Selecting from films that contain sulfur for a required ionisation energy

The aim is to find which of 9 films that contain sulfur has an ionisation energy of 5.151 eV to within 0.040 eV. Candidates are taken one at a time and calculated with r2SCAN in the unnamed plane-wave code.

The table below gives the band gap for each candidate, taken from earlier calculations.

| candidate | crystal structure | film | band gap (eV) |
|---|---|---|---|
| RuS2(001) | Pnnm | 19.8 Å | 0.296 |
| Cd3Hg2SeS4(100) | I-4m2 | 6.3 Å | 1.318 |
| SrSO3(010) | P2_1/m | 7.9 Å | 4.513 |
| ZnHgS2(10-10) | P6_3mc | 3.4 Å | 1.685 |
| ZnS(10-10) | P6_3mc | 4.4 Å | 1.133 |
| Mg2Hg2SeS3(11-20) | R3m | 8.4 Å | 2.004 |
| Cd5SeS4(11-20) | R3m | 8.5 Å | 2.021 |
| PbSbS2Br(100) | C2/m | 13.7 Å | 1.219 |
| ZnAlPS(11-20) | R3m | 5.7 Å | 1.490 |

Earlier results suggest a useful rule for films that contain sulfur: those with a larger band gap mostly have a higher ionisation energy. The search followed this rule.

1. For Cd3Hg2SeS4(100), the first candidate, the calculated ionisation energy is 5.636 eV.
2. To bring the value down, we take RuS2(001), which has a smaller band gap (0.296 eV). This gives 5.005 eV.
3. Since the value is too low, the next choice is ZnS(10-10), with a larger band gap of 1.133 eV. Its result is 5.124 eV.

This crystal is the one the search was after. Finding it took three runs in total.